We want the biaxial strain in the (001) plane at which P3N5 (Imm2) has an effective electron mass of 0.91 mₑ, to within 0.02 mₑ. To find it we run rSCAN in VASP at several settings. Only -3.6, -2.4, -1.2 and 0 % are available as settings for a run.

Our first setting is 0 %. It gives 0.85 mₑ. Because the first run already used an extreme setting and its value was too low, the search can only move in one direction. We tried -2.4 % next, which gives 1.02 mₑ.

Fitting a straight line to the last two runs gives an estimate of about -0.8 %. We take -1.2 %, as close as we can get, and obtain 0.92 mₑ. This is within the tolerance, and the search is complete after three runs.